For WO3 (ReO3 type), the task is to find the biaxial strain in the (001) plane at which the density comes to 6.58 g/cm³, give or take 0.01 g/cm³. The runs were done with PET-OMat-S in UPET. Since the calculations can only be done at -1, -0.5, 0, +0.5 and +1 %, the question really comes down to which of these settings gets closest.

At 0 %, the starting point, the result is 6.71 g/cm³.

The current result is too high, and stretching a crystal usually lowers its density. Putting those two together, the next setting to try was +1 %. It gave 6.58 g/cm³.

This result is within the tolerance, which ends the search.